# Selecting by minimum optical phonon frequency among crystals of space group Cm

My question here is which of 10 crystals of space group Cm reaches a minimum optical phonon frequency of 41 cm⁻¹, with a tolerance of 2 cm⁻¹. I answered it by calculating candidates one after another with PBEsol in the unnamed plane-wave code. Earlier calculations provide the volume per atom of every candidate, and I collect them here.

```json
[
  {"candidate": "GaIn3P4", "volume per atom (Å³)": 24.0},
  {"candidate": "HfSiGeN4", "volume per atom (Å³)": 10.7},
  {"candidate": "GaIn3N4", "volume per atom (Å³)": 14.4},
  {"candidate": "Sc2SiGeO7", "volume per atom (Å³)": 11.9},
  {"candidate": "GaIn3As4", "volume per atom (Å³)": 26.8},
  {"candidate": "Mg2PbTe2Se", "volume per atom (Å³)": 33.4},
  {"candidate": "AlGaIn2Sb3As", "volume per atom (Å³)": 30.0},
  {"candidate": "Zn2CdTe2S", "volume per atom (Å³)": 26.5},
  {"candidate": "Si5Ge3", "volume per atom (Å³)": 21.0},
  {"candidate": "Ga6SbAsP4", "volume per atom (Å³)": 21.7}
]
```

Earlier results for crystals of space group Cm show that those with a larger volume per atom mostly have a lower minimum optical phonon frequency. I use this to guide the choice of the next candidate.

A first calculation, for Sc2SiGeO7, gives 109 cm⁻¹. As the value is too high, I went on to AlGaIn2Sb3As, whose volume per atom of 30.0 Å³ is larger. The calculation gives 37 cm⁻¹. A linear estimate from the last two results places the target near a volume per atom of 29.0 Å³. The closest remaining candidate is GaIn3As4 (26.8 Å³), which gives 42 cm⁻¹. This is the crystal I was looking for, so the search ends here, after three runs.